For YFe3 (R-3m), the biaxial strain in the (0001) plane was sought at which the maximum atomic spin moment equals 2.273 μB to within 0.004 μB, using VASP 6.6.1 with PBE. Of all conceivable settings, runs are possible only at -1.6, -0.8, 0, +0.8 and +1.6 %.

The search was started at 0 %, where a value of 2.221 μB was obtained. As the result lies below the target and the trend is not yet known, a second point was calculated at -0.8 %, with the result 2.205 μB. Since the result departed further from the target, the search was continued on the other side at +1.6 %, where 2.274 μB was obtained. The required value of 2.273 μB is reproduced within the tolerance. No further settings were tried.

A complete list of the runs, in the order in which they were performed, is given in the table below.

| strain (%) | max. spin moment of an atom (μB) |
|---|---|
| 0 | 2.221 |
| -0.8 | 2.205 |
| 1.6 | 2.274 |